# Finding the biaxial strain in the (100) plane that gives Ti5Mo2C3N4 (Imm2) a wanted volume per atom

We want the volume per atom of Ti5Mo2C3N4 (Imm2) to be 9.85 Å³, within 0.04 Å³, and vary the biaxial strain in the (100) plane to get there. The calculations use PET-OMAD-S in UPET. Possible runs are restricted to the settings -3, -1.5, 0, +1.5 and +3 %.

Starting at −3 %, the value comes out as 9.29 Å³. Current value: too low. Because stretching a crystal usually gives it more volume, the search moves toward 0 %. Result: 9.65 Å³. From the last two results, a straight line meets the target at roughly +1.7 %. The run at +1.5 %, the closest available, gives 9.84 Å³. That is within tolerance: +1.5 % gives 9.84 Å³, after three runs in all.

For reference, here are the runs described above, listed in the order they were done.

| strain (%) | volume per atom (Å³) |
|---|---|
| −3 | 9.29 |
| 0 | 9.65 |
| 1.5 | 9.84 |